Among 14 crystals that contain zinc, which one reaches an effective hole mass of 0.58 mₑ, within 0.04 mₑ? Calculations with rVV10 in the unnamed plane-wave code go through them one at a time. Here is the minimum direct gap for each candidate, taken from earlier calculations.

| candidate | minimum direct gap (eV) |
|---|---|
| ZnGeSn2O4 (P4/nmm) | 0.99 |
| ZnPbO2 (P2_1/m) | 1.55 |
| ZnGeO2 (P2_1/m) | 1.60 |
| ZnSi2H6 (P2_1/c) | 2.74 |
| ZnPb2Br6 (I4/mmm) | 1.80 |
| ZnPbS2 (P-6m2) | 0.35 |
| ZnPbTe2 (P3m1) | 1.20 |
| ZnH10C10N2F4 (P2_1/c) | 2.70 |
| ZnMoO4 (C2/c) | 2.65 |
| ZnPb2F6 (I4/mmm) | 4.03 |
| ZnPbSe2 (P6_3mc) | 0.89 |
| ZnPbSe2 (P3m1) | 1.16 |
| ZnGe2H6 (P2_1/c) | 2.57 |
| Zn2Al2Se5 (P-3m1) | 0.53 |

In earlier results for crystals that contain zinc, a larger effective hole mass mostly came with a larger minimum direct gap, so the minimum direct gap serves as a guide.

1. The first candidate is ZnPbSe2 (P6_3mc), with an effective hole mass of 0.76 mₑ.
2. That is too high, so a crystal with a smaller minimum direct gap is next: Zn2Al2Se5, whose minimum direct gap is 0.53 eV. It gives 0.60 mₑ.

This crystal meets the target, so the search is done.